Matching a set degree of spin polarisation near the Fermi level within crystals that contain lanthanum

Question: which of 12 crystals that contain lanthanum has a degree of spin polarisation near the Fermi level of 42 %, within 3 %? We calculate the degree of spin polarisation near the Fermi level with LDA in VASP 6.6.1, one candidate at a time. For every candidate, the mean nearest-neighbour distance is available from earlier calculations. They are listed below.

```
candidate            mean nearest-neighbour distance (Å)
La2AlFeO6 (Fm-3m)                                  2.018
LaDyZnCd (F-43m)                                   3.178
La2AlRuSe6 (P4/mmm)                                2.594
LaNdH6 (R-3m)                                      2.275
La2ScFeS6 (P4/mmm)                                 2.445
La2ScRuO6 (Fm-3m)                                  2.116
La2AlFeO6 (P4/mmm)                                 2.018
LaMn2BiSb (P3m1)                                   2.696
La2CoAuSb4 (P-4m2)                                 2.913
La2ScCr (Pmm2)                                     3.054
La2ScFeSe6 (P4/mmm)                                2.566
La2ScFeO6 (P4/mmm)                                 2.061
```

Among crystals that contain lanthanum, a larger mean nearest-neighbour distance has mostly gone with a lower degree of spin polarisation near the Fermi level in earlier results, so the search uses that.

Starting with La2ScFeS6, we get a degree of spin polarisation near the Fermi level of 79 %.

Too high, so we go to a larger mean nearest-neighbour distance: La2CoAuSb4 (2.913 Å), which gives 42 %.

That fits, so the search stops with this crystal after two runs.